The question is at which pressure the mean nearest-neighbour distance of CdS (zinc blende) reaches 2.518 Å, within 0.005 Å. I approached it with PBE calculations in VASP. The available settings are limited to 0, 2, 4 and 8 GPa, so the answer has to be taken from among these.

At 0 GPa, the calculation gives 2.569 Å.

At this point the result is too high. It is known that pressure usually brings the atoms closer together, so the search moves to 2 GPa. This gives 2.540 Å.

Drawing a straight line through the two most recent points puts the target near 3.5 GPa, so the next run is at 4 GPa, the closest setting available, and it yields 2.515 Å.

That is close enough to the target of 2.518 Å, and the search concludes after three runs.